# A search of films with (010) faces for a specified electron affinity

The task was to identify which of 9 films with (010) faces has an electron affinity of 4.276 eV within 0.060 eV. The electron affinity was computed successively for individual candidates with PBEsol in VASP.

Values of the band gap from earlier calculations are collected for all candidates in the following table.

| candidate | crystal structure | film | band gap (eV) |
|---|---|---|---|
| Na2Zn2S3(010) | P2_1/c | 10.6 Å | 2.335 |
| SbPO4(010) | P2_1/m | 7.3 Å | 3.873 |
| ZnCdSe2(010) | Cm | 4.1 Å | 2.391 |
| KLaC2O6(010) | Cm | 7.8 Å | 4.178 |
| Hf3Sn3S4O8(010) | – | 7 Å, S at the surface | 1.290 |
| MgGeAs2(010) | Pna2_1 | 8.4 Å | 1.047 |
| YSc2AlInN5(010) | Imm2 | 4.6 Å | 1.082 |
| AlIn2Sb2P(010) | Imm2 | 11.0 Å | 0.253 |
| Ga5Sb4As(010) | Cm | 4.3 Å | 0.988 |

Among films with (010) faces, a larger band gap has mostly been found together with a smaller electron affinity in earlier results, and the selection of candidates was guided accordingly.

For SbPO4(010), the first candidate, the calculation yields 3.052 eV. The value lies below the target. The next candidate, Na2Zn2S3(010), has a smaller band gap of 2.335 eV and gives 2.646 eV. Contrary to the rule of thumb, the result for Na2Zn2S3(010) moved away from the target, indicating that the band gap is not the only factor. To raise the result, we selected a crystal with a smaller band gap: AlIn2Sb2P(010), at 0.253 eV. Its calculation yields 4.262 eV. With the tolerance met, this crystal is identified as the one sought.